The task is to find, among 9 crystals of space group I-4, a crystal whose minimum direct gap lies within 0.20 eV of 4.78 eV. Candidates are calculated one after the other with optB88-vdW in VASP. For every candidate, the mean atomic mass is known in advance. The values are as follows.

```
candidate   mean atomic mass (u)
Na2BeSnS4                   37.7
GeCO4                       24.8
Li2BeSnS4                   33.7
Ga4SeC2S                    51.7
SiGeO4                      27.5
Al4SeC2S                    30.4
BeAg2SnS4                   59.0
In4SeC2S                    74.3
AlInCu2Te4                  97.4
```

Since earlier results for crystals of space group I-4 show that those with a higher mean atomic mass mostly have a smaller minimum direct gap, the mean atomic mass of each candidate offered a guide to where its minimum direct gap would lie.

The search starts with In4SeC2S, which gives a minimum direct gap of 0.30 eV. With the value too low, a candidate with a lower mean atomic mass follows. GeCO4, whose mean atomic mass is 24.8 u, gives 4.69 eV. This crystal is the one that was looked for, and the search ends after two runs.